The task was to find the share of W replaced by Co that brought the density of states near the Fermi level of W (bcc) to 0.594 states/eV per atom, within 0.010 states/eV per atom. Each run was a PBE calculation done in VASP. We could only run calculations at 0, 3.12, 6.25 and 12.5 %, so we limited the search to these settings.

The first run, at 6.25 %, gave 0.630 states/eV per atom.

The value was above the target, but a single run did not show the direction to move in. We tried 0 % next and got 0.476 states/eV per atom.

Between 0 % and 6.25 % the value had crossed the target. A run at 3.12 %, between the two, gave 0.587 states/eV per atom.

This was within the tolerance, so the search stopped here.

By interpolating between the runs, we found that the value would be exactly 0.594 states/eV per atom at about 3.63 %.